### Searching among molybdenum vacancies for a crystal with a chosen defect formation energy

The question here is which of 10 molybdenum vacancies has a defect formation energy of 4.650 eV, within 0.060 eV. The defect formation energy is calculated for one candidate at a time with PET-OMat-S+D3(BJ) in UPET.

For each candidate, the outward shift of the neighbours is known from previous calculations. The values are as follows.

```
candidate	crystal structure	defect	mean outward shift of neighbours (Å)
W2Mo2TeS7	P3m1	Mo vacancy (site 1 of 2), cell of 35 atoms	0.01
WMo3Se2S6	P3m1	Mo vacancy (site 3 of 3), cell of 35 atoms	-0.05
WMoSe2S2	P3m1	Mo vacancy (next to 6 Se), cell of 35 atoms	-0.08
W3MoS8	P-6m2	Mo vacancy, cell of 47 atoms	-0.03
Mo4SeS7	Pm	Mo vacancy (site 2 of 4), cell of 23 atoms	-0.04
WMoSe4	P-6m2	Mo vacancy, cell of 23 atoms	-0.05
Mo4TeSe4S3	Pm	Mo vacancy (next to 3 S, 2 Se and 1 Te), cell of 23 atoms	-0.03
WMoSeS3	P3m1	Mo vacancy (next to 3 S and 3 Se), cell of 35 atoms	-0.05
Mo4Se7S	P3m1	Mo vacancy (site 1 of 4), cell of 35 atoms	-0.02
WMoTeSe3	P3m1	Mo vacancy (next to 6 Se), cell of 35 atoms	-0.04
```

In earlier results for molybdenum vacancies, crystals whose outward shift of the neighbours is larger mostly have a defect formation energy that is higher, which serves as a guide for the selection. For the Mo vacancy in WMoSeS3, the first crystal calculated, the defect formation energy is 5.323 eV. Since the result lies above the target, a crystal with a smaller outward shift of the neighbours is taken next: the Mo vacancy in WMoSe2S2, at -0.08 Å, which gives 4.673 eV. With this value the crystal meets the requirement, and no further candidates need to be calculated.